## Finding the share of Ba replaced by Sr that gives BaO2 (I4/mmm) a chosen volume per atom

For BaO2 (I4/mmm), we look for the share of Ba replaced by Sr at which the volume per atom equals 15.4 Å³ within 0.1 Å³. Each run uses HSE06 in the unnamed plane-wave code. We can run the calculation only at 0, 25, 50, 75 and 100 %.

At 75 %, the starting point, the calculation yields 14.7 Å³.

Too low a value and only one run leave the direction open. A second calculation at 50 % returns 15.4 Å³.

Here the result reaches the target of 15.4 Å³ within the tolerance, and the search ends.